Among 11 crystals that contain lithium, we look for one whose elastic constant C13 comes to 10 GPa, allowing 2 GPa either way. We calculate the elastic constant C13 with PET-OMat-S in UPET, one crystal at a time. Here are the candidates together with their mean nearest-neighbour distances, taken from earlier calculations.

| candidate | structure | mean nearest-neighbour distance (Å) |
|---|---|---|
| Li2TaAsO6 | R3 | 1.90 |
| LiCuSi2B2 | P-3m1 | 2.22 |
| Li2HgI4 | P-42m | 2.80 |
| CsLiSnN2 | P-4m2 | 2.33 |
| LiSnBO4 | I-4 | 1.63 |
| LiCe2ZnIn2 | P-6m2 | 2.89 |
| Li3PdRu3O8 | R-3m | 2.08 |
| LiHf2FeO6 | R3 | 2.04 |
| LiMgP | P-62m | 2.56 |
| Li2TaAsO6 | P4/m | 1.97 |
| LiZnAsO4 | I-4 | 1.81 |

Among crystals that contain lithium, a larger mean nearest-neighbour distance mostly goes together with a lower elastic constant C13, as earlier results show. This gives us a useful hint for choosing the next candidate.

First we take CsLiSnN2, for which the elastic constant C13 is 22 GPa.

The result is above the target. Moving to a larger mean nearest-neighbour distance leads to LiMgP, whose mean nearest-neighbour distance is 2.56 Å. The calculation gives 22 GPa.

To bring the value down, a crystal with a larger mean nearest-neighbour distance is needed. Li2HgI4, with a mean nearest-neighbour distance of 2.80 Å, gives 10 GPa.

This lies close enough to 10 GPa, so the search ends with this crystal after three runs.